Calculations with PBEsol in VASP 6.6.1 are used to find the share of Sb replaced by As at which the lattice parameter b of AlGaIn2Sb4 (Cm) comes to 4.4911 Å, within 0.0200 Å. Only the settings 0, 25, 50, 75 and 100 % are available for the runs.

A first run was made at 25 %, giving 4.4038 Å. This value is too low, and from a single run the direction of the correction cannot be told, so a second run was made at 0 %. It gave 4.4808 Å. The tolerance is met, so the search is ended here.